Which of 16 crystals that contain arsenic has a band gap of 1.43 eV, within 0.06 eV? To answer this, RPBE calculations in Quantum ESPRESSO were run for one candidate at a time. Structure relaxation had been done earlier with PBEsol. The table below gives the known mean atomic mass of every candidate.

\begin{tabular}{lrr}
\hline
candidate & structure & mean atomic mass (u) \\
\hline
GaInAsN & Pmc2\_1 & 68.4 \\
NaZnAs & P4/nmm & 54.4 \\
AlIn2As3 & P3m1 & 80.2 \\
Rb2AgAsO4 & P2\_1/m & 52.2 \\
In4SbAs2P & Pmm2 & 95.2 \\
Al2GaAs2P & P3m1 & 50.8 \\
In5As3P2 & C2 & 86.1 \\
Ga3InAs2N2 & Pm & 62.7 \\
NaPbAs & P4/nmm & 101.7 \\
Ga2AsN & Pmc2\_1 & 57.1 \\
Al2SbAs & Pmn2\_1 & 62.7 \\
Ga2AsP & R3m & 61.3 \\
Al4SbAs2P & Pmm2 & 51.3 \\
FePdAs2Se2 & P2\_1 & 78.3 \\
Ga4SbAs2P & Pmm2 & 72.7 \\
In5Sb2As3 & C2 & 104.2 \\
\hline
\end{tabular}

For crystals that contain arsenic, earlier results indicated that the band gap was mostly smaller when the mean atomic mass was higher. Candidates were picked on that basis. The first candidate was FePdAs2Se2, with a calculated band gap of 0.29 eV. Since the value fell short of the target, Al2GaAs2P was chosen for its lower mean atomic mass of 50.8 u. Its result was 1.40 eV. This crystal met the target, so the search stopped here.